### Finding a target elastic constant C44 among crystals of space group P-6m2 that contain oxygen

The goal is an elastic constant C44 of 54.1 GPa, with a tolerance of 3.0 GPa. We go through 13 crystals of space group P-6m2 that contain oxygen one at a time and calculate the elastic constant C44 with MACE-MPA-0 in MACE 0.3.16.

For each candidate, earlier calculations supply the volume per atom, shown in the table that follows.

```
candidate,volume per atom (Å³)
RbCa4AsO3,24.962
ZnGa2SnO6,12.009
KZn4AsO3,17.257
CsCa4AsO3,26.194
Sc2ZnGeO6,11.714
Y2GaInO6,13.734
Sc2PdSnO6,12.762
Y2MnCrO6,12.975
MgCuO2,11.186
MgZnO2,11.541
Li2SnPbO4,14.559
CaZnO2,14.345
KCa4AsO3,24.219
```

The search draws on earlier results for crystals of space group P-6m2 that contain oxygen, which show that a larger volume per atom mostly comes with a lower elastic constant C44.

A calculation on Y2GaInO6 opens the search and returns 85.3 GPa.

Too high, so we turn to KZn4AsO3, whose volume per atom of 17.257 Å³ is larger. It gives 14.9 GPa.

The last two results suggest, by a linear estimate, a volume per atom of about 15.295 Å³, so the next candidate is Li2SnPbO4 (14.559 Å³). Its result is 35.6 GPa.

Since the value is too low, the next choice is CaZnO2, with a smaller volume per atom of 14.345 Å³. The calculation returns 55.4 GPa.

With this result, the crystal matches the target, and the search finishes.